**Screening crystals that contain tin for a given Young's modulus**

The goal is a crystal with a Young's modulus of 32.37 GPa. A deviation of up to 8.00 GPa is accepted. There are 9 crystals that contain tin to choose from. We calculate them one by one with PET-OMat-S in UPET. Earlier calculations give the mean nearest-neighbour distance of each candidate. The table lists these values.

```
candidate            mean nearest-neighbour distance (Å)
Al2Fe6Si3Sn (P3m1)                                 2.415
Si5Ge3Sn3C5 (R3m)                                  2.092
Sc4Au4Ge3Sn (P-43m)                                2.731
Si6GeSn2C3 (Cm)                                    2.085
GeSn2N4 (R3m)                                      2.037
MgZnGeSnN4 (P1)                                    1.977
In3Sn (I4/mmm)                                     3.382
Hg2SnTe2Se (P-3m1)                                 3.028
CdSnN2 (P-4m2)                                     2.148
```

Among crystals that contain tin, earlier results link a larger mean nearest-neighbour distance to a lower Young's modulus in most cases. This guides the search.

1. For CdSnN2, the first candidate, the Young's modulus is 133.64 GPa.
2. Since the result is too high, Sc4Au4Ge3Sn comes next. Its mean nearest-neighbour distance of 2.731 Å is larger. The calculation gives 95.10 GPa.
3. The value exceeds the target. A larger mean nearest-neighbour distance is called for. Hg2SnTe2Se has 3.028 Å and gives 29.76 GPa.

This is the crystal that was looked for. The search took three runs.